Among 11 films with (11-20) faces, we look for one with an electron affinity of 3.16 eV, within 0.06 eV, calculating the electron affinity with r2SCAN+rVV10 in VASP for one candidate at a time. The crystal structures had been relaxed with r2SCAN before these calculations. Earlier calculations give the band gap for every candidate, as summarised in the following table.

```
candidate       crystal structure                   film  band gap (eV)
InAlSb2(11-20)                R3m                 11.2 Å            0.8
InBP2(11-20)                  R3m                  7.3 Å            0.8
AlBSb2(11-20)                 R3m                  8.0 Å            0.6
SiGeSn(11-20)                P3m1        8.3 Å, H-capped            1.3
GeSnSeS(11-20)                R3m                  8.0 Å            1.1
GaBN2(11-20)                 P3m1                  4.3 Å            1.9
Mg2SeS(11-20)                   –  8 Å, S at the surface            3.7
GaInAsN(11-20)               P3m1                  7.5 Å            0.8
SiSn(11-20)              wurtzite        8.4 Å, H-capped            1.7
MgTe(11-20)              wurtzite                 13.7 Å            3.2
AlBN2(11-20)                 P3m1                  8.6 Å            3.2
```

Earlier results for films with (11-20) faces show that those with a larger band gap mostly have a smaller electron affinity, and we use this to guide the choice among them.

1. For SiGeSn(11-20), the first candidate, we obtain 3.36 eV.
2. The result exceeds the target, which points to a larger band gap. We therefore take SiSn(11-20) (1.7 eV) and obtain 3.18 eV.

The result falls within the tolerance, so this is the crystal the search was after.